Searching over pressure for a target band gap in SiO2 (rutile)

I looked for the pressure at which SiO2 (rutile) has a band gap of 5.43 eV, allowing 0.02 eV either way, and used PBEsol in VASP for every run. The available settings are 0, 2, 4 and 8 GPa. No runs are possible between or beyond these values.

The first run, at 8 GPa, gave 5.73 eV. Starting from the extreme setting gave a result above the target, so there was only one direction left to go. I moved to 4 GPa, and the result was 5.53 eV. The last two runs put the target at about 2.0 GPa on a straight line. At 2 GPa, the nearest available setting, I got 5.42 eV. Since this lies within the tolerance, no further runs were needed. The search took three runs in total.